Finding the biaxial strain in the (10-10) plane that sets the mean nearest-neighbour distance of LaAlO3 (R-3c)

For LaAlO3 (R-3c), the mean nearest-neighbour distance should be 2.0204 Å, within 0.0004 Å. Which biaxial strain in the (10-10) plane gives this? HSE06 calculations in VASP are used to find out. The available settings are -1, 0, +1 and +2 %, and no others.

The calculation at 0 % comes first. It gives 2.0192 Å.

The value so far is too low. We know that stretching a crystal usually moves its atoms apart. So the next setting is +1 %. It gives 2.0202 Å. That is close enough. The search took two runs.